How I found the share of B replaced by Al for a chosen volume per atom in BP (zinc blende)

The question is at which share of B replaced by Al the volume per atom of BP (zinc blende) reaches 13.64 Å³, within 0.40 Å³. I answered it with r2SCAN calculations in GPAW. For this I'm restricted to runs at 0, 25, 50, 75 and 100 %.

First I tried 75 %. That gives 18.17 Å³. This is above the target, but one run isn't enough to know where to go, so the second run was at 100 %, giving 20.59 Å³. A straight line through the last two runs reaches the target at about 28 %. The nearest setting I can use is 25 %, which gives 13.86 Å³. That meets the target within the tolerance, after three runs.